## The biaxial strain in the (0001) plane at which Cd2SeS (P3m1) reaches a given density

This part of the data set asks at which biaxial strain in the (0001) plane the density of Cd2SeS (P3m1) reaches 5.389 g/cm³, within 0.008 g/cm³. The answer comes from calculations with Stillinger-Weber in LAMMPS 22 Jul 2025. Within this data set, results can only be looked up at -1, -0.5, 0, +0.5 and +1 %.

Starting at 0 %, the calculation gives 5.316 g/cm³.

So far the value is too low. It is known that stretching a crystal usually lowers its density. This points to -1 % as the next setting, and the run there gives 5.394 g/cm³. Since this falls within the tolerance, the search is complete.